The biaxial strain in the (0001) plane is sought at which Si3N4 (P31c) has an in-plane stress of -11.939 GPa, with a tolerance of 1.000 GPa. Calculations with PBE in VASP 6.6.1 decide the question. Runs can be performed at -2.4, -1.2, +1.2 and +2.4 %, and at no other setting.

The first run, at +2.4 %, gives 10.841 GPa. The setting -1.2 % is chosen next, since the value so far is too high and more stretching needs more tensile stress. The calculation at -1.2 % gives -5.752 GPa. A straight line through the two most recent runs puts the target at roughly -2.5 %. The next run uses -2.4 %, the closest possible setting, and yields -11.655 GPa. The tolerance is met, and no further runs are needed. The search took three runs.